Finding the strain along [111] under uniaxial stress that gives TiN (rock salt) a desired mean nearest-neighbour distance

To find out which strain along [111] under uniaxial stress gives TiN (rock salt) a mean nearest-neighbour distance of 2.112 Å, within 0.001 Å, we carry out a series of TPSS calculations in VASP 6.6.1. Calculations are available only at the following settings: -3.6, -2.4, -1.2 and 0 %.

At 0 %, the first run gives 2.123 Å. With the result too high, we can rely on a simple physical fact: stretching a crystal usually moves its atoms apart. The setting that this suggests next is -2.4 %, and it gives 2.115 Å.

The last two runs, joined by a straight line, suggest about -3.3 %. We therefore try -3.6 %, the nearest available setting, which gives 2.112 Å. This is close enough to 2.112 Å to end the search, which took three runs in total.